From a set of 12 crystals that contain nickel, a crystal with an elastic constant C13 of 53.75 GPa, within 3.00 GPa, is to be found by successive PET-OMat-S calculations with UPET 0.3.1. The following table lists the candidates together with their volume per atom, taken from earlier calculations.

| candidate | structure | volume per atom (Å³) |
|---|---|---|
| Fe2Co2Ni3 | I4mm | 11.02 |
| CoNi3Cu8Ag4 | P3m1 | 13.16 |
| Co6NiAg | P-6m2 | 11.73 |
| La2TiNiO6 | P4/mmm | 12.19 |
| NiAgAsI | R3m | 22.35 |
| NbNiWSi6 | I4mm | 13.67 |
| Al4Ni3Rh | P4/mmm | 12.46 |
| Mn9Ni2Pt | P4/mmm | 11.85 |
| Ni4GeS8 | F-43m | 17.54 |
| MnAl2Ni3 | P4/mmm | 12.09 |
| TiNiSi4 | R-3m | 14.84 |
| HfNiSi4 | R-3m | 15.68 |

For crystals that contain nickel, it is known from earlier results that the elastic constant C13 is mostly lower where the volume per atom is larger. This relation is applied when candidates are chosen. For Al4Ni3Rh, chosen as the starting candidate, the elastic constant C13 is found to be 139.95 GPa. A larger volume per atom is sought next because the value is too high, and Ni4GeS8, with a volume per atom of 17.54 Å³, gives 52.59 GPa. The target of 53.75 GPa is thus met by this crystal, and no further candidates were examined.